Target: a mean nearest-neighbour distance of 2.34 Å ± 0.01 Å for CaCdF4 (R-3m). The setting varied is biaxial strain in the (10-10) plane, and each run is a PBE calculation in VASP. The available settings are limited to 0, +0.75, +1.5 and +2.25 %.

The search begins at 0 %, which yields 2.38 Å. The first run used a setting at one end of the available range, and its value was too high. Only settings on one side therefore remain, and the next is +1.5 %, which gives 2.36 Å. That moved towards the target without reaching it. Going further, to +2.25 %, yields 2.34 Å. This meets the target within the tolerance, and the search finished after three runs.